We search for the thickness of a hydrogen-capped film with (001) faces at which the electron affinity of Sn (diamond) reaches 4.2 eV within 0.1 eV, computing each run with PBEsol+D3 in GPAW. We first relax all structures with PBEsol and then run the calculations on them. We restrict the calculations to the settings 4.9, 6.5, 8.2 and 9.8 Å, since the setup admits no others.

Starting at 6.5 Å, we find 3.9 eV. We are below the target and do not yet know the direction, so we probe 8.2 Å. The result is 4.0 eV. The value moves toward the target but falls short, so we go further, to 9.8 Å, and obtain 4.2 eV. The value falls within the tolerance. We stop the search.

The table below lists all runs described above, in the order in which we make them.

```
thickness (Å)  electron affinity (eV)
6.5                               3.9
8.2                               4.0
9.8                               4.2
```